Looking for the biaxial strain in the (110) plane that gives Ba2ZrSnO6 (P4/mmm) a density of 6.39 g/cm³ (within 0.02 g/cm³). Using PBEsol in Quantum ESPRESSO. The available settings are 0, +1.2, +2.4 and +3.6 %. Nothing in between can be run.

First calculation at 0 % gives 6.72 g/cm³. Value too high at this point. Stretching a crystal usually lowers its density, so we try +2.4 % next. The run gives 6.49 g/cm³.

By a straight line through the last two points, the target lies at about +3.4 %. The run at +3.6 %, the closest setting available, gives 6.38 g/cm³. That is within the tolerance. We stop here.